We look among 15 crystals that contain fluorine for one whose maximum zone-centre phonon frequency without LO shift is 518.6 cm⁻¹, to within 40.0 cm⁻¹. Each candidate is calculated separately with PBE in Quantum ESPRESSO 7.5.

The table lists the mean nearest-neighbour distance of every candidate, taken from earlier calculations.

\begin{tabular}{lrr}
\hline
candidate & structure & mean nearest-neighbour distance (Å) \\
\hline
NaScF4 & R-3m & 2.15 \\
AlF3 & ReO3 type & 1.82 \\
LiAgF2 & P6\_3/mmc & 2.18 \\
ZrNiF6 & Fm-3m & 2.02 \\
K2SiF6 & Fm-3m & 1.99 \\
Mg3CdF8 & Pm-3m & 2.21 \\
LiYF4 & R-3m & 2.25 \\
NaHF2 & R-3m & 1.45 \\
CaF2 & rutile & 2.27 \\
TiNiF6 & Fm-3m & 1.90 \\
Rb2TeF6 & Fm-3m & 2.37 \\
CaMgF4 & Cmmm & 2.06 \\
KSrCO3F & P-6m2 & 1.84 \\
HfNiF6 & Fm-3m & 2.01 \\
BeF2 & P3\_121 & 1.56 \\
\hline
\end{tabular}

The choice is guided by earlier results for crystals that contain fluorine, in which a larger mean nearest-neighbour distance mostly meant a lower maximum zone-centre phonon frequency without LO shift. The first crystal calculated is Mg3CdF8. Result: 467.9 cm⁻¹. Too low, so we go to a smaller mean nearest-neighbour distance: LiAgF2 (2.18 Å), which gives 533.3 cm⁻¹. That matches the target of 518.6 cm⁻¹, so this crystal is the one, found after two runs.